Selection by minimum direct gap among crystals that contain oxygen

Calculations with r2SCAN+D3(BJ) in VASP are used to identify, among 11 crystals that contain oxygen, a crystal with a minimum direct gap of 1.94 eV, within 0.08 eV. Candidates are taken one at a time. These calculations used structures relaxed in advance with PBE+D3(BJ). The candidates and their known mean atomic mass are listed below.

<table>
<tr><th>candidate</th><th>structure</th><th>mean atomic mass (u)</th></tr>
<tr><td>GeSb2O5</td><td>Imm2</td><td>50</td></tr>
<tr><td>Sr3Ga2Cl2O5</td><td>I4/mmm</td><td>46</td></tr>
<tr><td>LaBiS2O</td><td>P4/nmm</td><td>86</td></tr>
<tr><td>CdSn3O4</td><td>P4mm</td><td>67</td></tr>
<tr><td>Li2TeO3</td><td>C2/c</td><td>32</td></tr>
<tr><td>MgSnO2</td><td>P4/nmm</td><td>44</td></tr>
<tr><td>Sn2CO2</td><td>I-4m2</td><td>56</td></tr>
<tr><td>ZnSnO2</td><td>P4mm</td><td>54</td></tr>
<tr><td>CdSnO2</td><td>Cm</td><td>66</td></tr>
<tr><td>SnPbO2</td><td>P4/nmm</td><td>89</td></tr>
<tr><td>CdH2O2</td><td>P-3m1</td><td>29</td></tr>
</table>

For crystals that contain oxygen, a higher mean atomic mass has in earlier results usually been accompanied by a smaller minimum direct gap. The next candidate was selected accordingly.

For the first candidate, Li2TeO3, the minimum direct gap comes out as 3.94 eV. The result lies above the target, so CdSn3O4, whose mean atomic mass is higher at 67 u, is calculated next. It yields 1.38 eV. A linear estimate based on the two most recent results suggests a mean atomic mass near 59 u. Calculated next is Sn2CO2, the nearest remaining at 56 u, giving 0.57 eV. Sn2CO2 does not follow the rule of thumb, as its result lies further from the target. Factors other than the mean atomic mass thus contribute. The search proceeds. Since the result is too low, MgSnO2 is chosen next for its lower mean atomic mass of 44 u. Its calculated value is 1.99 eV. This crystal is therefore the one sought.